We look for the biaxial strain in the (0001) plane that brings the density of NbN (NiAs type) to 8.240 g/cm³, with a tolerance of 0.010 g/cm³. Each run uses MACE-MPA-0 in MACE. Only the settings -0.8, 0, +0.8 and +1.6 % are available for runs.

Run one uses 0 % and returns 8.165 g/cm³.

So far the result is too low. We know that stretching a crystal usually lowers its density. This tells us which side to search, and the next run uses −0.8 %, which gives 8.241 g/cm³.

The value is within the tolerance, and the search ends after two runs.

Exactly 8.240 g/cm³ corresponds to about −0.789 %, interpolated between the runs.